Our goal was a density of 16.496 g/cm³, within 0.004 g/cm³, for Pt2Bi (P4/nmm). The question was which biaxial strain in the (100) plane gave this, and we found out by calculation with PBE in VASP. We could only run calculations at -1, -0.5, 0, +0.5 and +1 %, so we limited the search to these settings.

We began with a run at 0 %, which gave 16.540 g/cm³. At this point the value was too high. We knew that stretching a crystal usually lowers its density, so we chose +0.5 % as the next setting, on the side that this pointed to. It gave 16.517 g/cm³. We drew a straight line through the last two results. It crossed the target at about +0.96 %, so we ran the nearest available setting, +1 %, and got 16.499 g/cm³. Since this was close enough to the target of 16.496 g/cm³, no further runs were needed.